The strain along [100] under uniaxial stress at which ZrHf2TiN4 (C2/m) attains a prescribed volume per atom

This section determines, by calculation with PBEsol in SIESTA 5.4.2, the strain along [100] under uniaxial stress that gives ZrHf2TiN4 (C2/m) a volume per atom of 11.05 Å³ to within 0.01 Å³. At settings other than -2, -1, 0, +1 and +2 %, no runs could be done.

Starting at 0 %, one obtains 11.09 Å³.
It is known that stretching a crystal usually gives it more volume. With the current value too high, the search therefore moves to -2 %, where the result is 10.99 Å³.
A straight line fitted through the two latest points meets the target near -0.8 %. The closest setting available, -1 %, yields 11.04 Å³.
This lies within the tolerance, and the search ends after three runs.

All runs of this section are collected in the following table in chronological order.

```
strain (%)  volume per atom (Å³)
0                          11.09
-2                         10.99
-1                         11.04
```